## Pressure as a control on the minimum optical phonon frequency of HfNiSn (half-Heusler)

This exercise finds the pressure giving HfNiSn (half-Heusler) a minimum optical phonon frequency of 189 cm⁻¹, within 1 cm⁻¹. All runs are PBEsol calculations in VASP. Only the settings 0, 4, 8 and 12 GPa are available for runs.

At 0 GPa, the first calculation yields 173 cm⁻¹. The first result, taken at an end of the range, was too low. This leaves only one direction open. Running with 4 GPa gives 181 cm⁻¹.

From the last two runs, a linear estimate gives roughly 8.0 GPa. The nearest setting is 8 GPa, with a result of 189 cm⁻¹. This falls within the tolerance. The search is complete after three runs.